Using the number of layers to bring the band gap of WSeS (P-3m1) to a wanted value

For WSeS (P-3m1), we look for the number of layers at which the band gap comes to 0.7 eV, allowing a deviation of 0.1 eV. Each run uses HSE06@PBE in GPAW 26.7.0. All geometries come from an earlier relaxation with PBE+D3(BJ). Calculations are available only at the following settings: 1, 2, 3 and 5 layers.

To start, we try 1 layer, which gives 2.4 eV. Our first choice was an extreme setting, and it produced a value that is too high. Only one side of the range is left to search. Running 3 layers gives 1.2 eV.

Moving further in the same direction, to 5 layers, we obtain 0.7 eV. That value lies close enough to the target of 0.7 eV, and the search stops after three runs.